### Finding the right formation energy among crystals of space group Pm-3m that contain oxygen

To find which of 9 crystals of space group Pm-3m that contain oxygen reached a formation energy of -3.23 eV/atom, within 0.08 eV/atom, candidates were calculated singly with r2SCAN in the unnamed plane-wave code.

The table gives the mean atomic mass of each candidate, known in advance.

```
candidate  mean atomic mass (u)
CeZr3O8                      45
Sr3MgO                       61
Sr3VO4                       47
Y3InO                        80
La3ScO                       96
Ba3ZnO                       99
La3SnO                      110
La3InO                      110
Ca3TaO4                      46
```

Previous calculations on crystals of space group Pm-3m that contain oxygen had shown a tendency for the formation energy to be higher when the mean atomic mass was higher. That tendency guided which candidate came next.

First came La3ScO, and its formation energy turned out to be -1.23 eV/atom.

Since the value was above the target, Ca3TaO4 was tried next, with a lower mean atomic mass of 46 u. The result was -2.55 eV/atom.

With the result too high, the next pick was CeZr3O8, whose mean atomic mass was lower at 45 u. It gave -3.66 eV/atom.

Here the trail went cold. The wanted crystal, going by the results and the rule that had shaped the search, needed a mean atomic mass between 45 u and 46 u. Every candidate still waiting to be tried fell outside those bounds. Of all the crystals computed, CeZr3O8's value of -3.66 eV/atom had been the closest.